## Candidate crystals that contain platinum for a prescribed transverse speed of sound

We seek a crystal with a transverse speed of sound of 1.8 km/s, within 0.1 km/s, among 13 crystals that contain platinum. Each candidate is calculated in turn with EAM, using LAMMPS. For each candidate the mean atomic mass is known in advance, as listed below.

| candidate | mean atomic mass (u) |
|---|---|
| Fe3CoNi6Pt2 (Pm) | 80.73 |
| FeNi2Pt3 (P2/m) | 126.41 |
| Fe2Co3Pt (Cmmm) | 80.59 |
| Fe3Co4Ni4Pt (Pmm2) | 69.43 |
| Co3Ni4Pt (P2/m) | 75.83 |
| Al2Co5Pt (R-3m) | 67.96 |
| Ni12PdPt2 (C2/m) | 80.06 |
| CoNi2Pt2 (Imm2) | 113.30 |
| FeNi2Pt (Imma) | 92.08 |
| FeCoPt2 (Pmm2) | 126.23 |
| Co3Pd3Pt2 (P4mm) | 110.78 |
| CoCu2Pt (Pmmm) | 95.28 |
| Fe2PdPt (P3m1) | 103.30 |

Earlier work on crystals that contain platinum links the mean atomic mass to the transverse speed of sound inversely. Where the mean atomic mass is higher, the transverse speed of sound mostly falls. This guides the selection. First, Co3Pd3Pt2 is examined. Its transverse speed of sound is 2.2 km/s. The result is above the target. Moving to a higher mean atomic mass leads to FeNi2Pt3, whose mean atomic mass is 126.41 u. The calculation gives 1.8 km/s. It meets the target of 1.8 km/s within the tolerance. The search ends after two runs.